Here 14 point defects in crystals that contain silicon are screened for a maximum gap near the Fermi level of 2.10 eV, within 0.10 eV. The maximum gap near the Fermi level of each candidate is computed separately with r2SCAN+D3(BJ) in the unnamed plane-wave code. The candidates are listed below together with their change in volume per atom. Each value is taken from earlier calculations.

| candidate | crystal structure | defect | change in volume (%) |
|---|---|---|---|
| SiC | wurtzite | Li-doped, cell of 72 atoms | 0.660 |
| HfSiC2 | P3m1 | N-doped, cell of 36 atoms | -0.362 |
| Si3N4 | P6_3/m | S-doped, cell of 42 atoms | 2.740 |
| ZnCu2SiS4 | Pmn2_1 | Cd-doped, cell of 32 atoms | 1.648 |
| SiSe2 | Ibam | Sb-doped, cell of 48 atoms | 1.232 |
| InSiTe3 | P-31m | P-doped, cell of 30 atoms | -2.207 |
| BeAg2SiS4 | I-4 | Sn-doped, cell of 40 atoms | 2.082 |
| ZnCu2SiSe4 | Pmn2_1 | Ge-doped, cell of 32 atoms | 0.757 |
| SiS2 | Ibam | Al-doped, cell of 48 atoms | -0.012 |
| Si7GeC8 | R3m | 12.5% N | -0.687 |
| CdSiP2 | I-42d | Ga-doped, cell of 32 atoms | 0.814 |
| SiO2 | P4_2/mnm | Re-doped, cell of 48 atoms | 2.658 |
| RuSi | P2_13 | Tc-doped, cell of 32 atoms | 0.172 |
| CdCu2SiS4 | Pmn2_1 | Ge-doped, cell of 32 atoms | 0.885 |

Earlier results for point defects in crystals that contain silicon show that those with a larger change in volume per atom mostly have a larger maximum gap near the Fermi level. This guides the choice of candidates.

Re-doped SiO2 is calculated first. The result is 2.64 eV. The result is above the target. The next candidate, Sn-doped BeAg2SiS4, has a smaller change in volume per atom of 2.082 % and gives 2.24 eV. Line through the last two results: change in volume per atom ≈ 1.880 %. Nearest candidate left is Cd-doped ZnCu2SiS4 at 1.648 %. It gives 1.78 eV. The search closes here without a result. The rule that guided it, applied to the values obtained, calls for a change in volume per atom from 1.648 % to 2.082 %. No untried candidate lies in that range. Of the crystals computed, Sn-doped BeAg2SiS4 came closest, with 2.24 eV.